The strain normal to the plane of WMoSe2S2 (P3m1) depends on the biaxial strain in the (0001) plane. We seek the setting that gives 0.78 %, within 0.10 %, using calculations with PET-OMat-S+D3(BJ) in UPET. Only the settings -2, -1, +1 and +2 % may be used for runs. Intermediate values are not accessible.

The calculation at −2 %, our starting point, gives 0.97 %. Because a crystal that is stretched in a plane usually gets thinner across it, a result that is too high tells us on which side of the current setting to look. The next run uses −1 % and yields 0.47 %. Between the neighbouring settings −2 % and −1 % the result passes through the target value 0.78 %, but neither setting brings it within the tolerance. The best available choice is −2 %, which gives 0.97 %. A linear estimate between the two results places the target near −1.6 %.